We searched for the pressure that brings the lattice parameter c of Zn3SnTe4 (P4/mmm) to 11.701 Å within 0.020 Å, calculating each setting with MACE-MPA-0 in MACE 0.3.16. Calculations are available only at 0, 1, 2 and 4 GPa, so the answer is limited to these settings.

The first run, at 0 GPa, gives 11.860 Å.

It is known that pressure usually shortens the lattice parameters. As the value so far is too high, the search turned to 2 GPa, where the result was 11.690 Å. With this the target of 11.701 Å is met within the tolerance, and the search is complete.